The aim was to find the strain along [001] under uniaxial stress at which the volume per atom of Al2CoRu (P4/mmm) reached 12.86 Å³, within 0.02 Å³. This was done with MACE-MPA-0 calculations in MACE. Runs were possible at -3, -1.5, 0, +1.5 and +3 % and at no intermediate or further settings.

A first run was made at 0 % and gave 12.66 Å³.

The result up to this point had been too low. As stretching a crystal usually gives it more volume, +3 % lay on the side that should correct this, and it gave 12.85 Å³. This met the target within the tolerance, which concluded the search.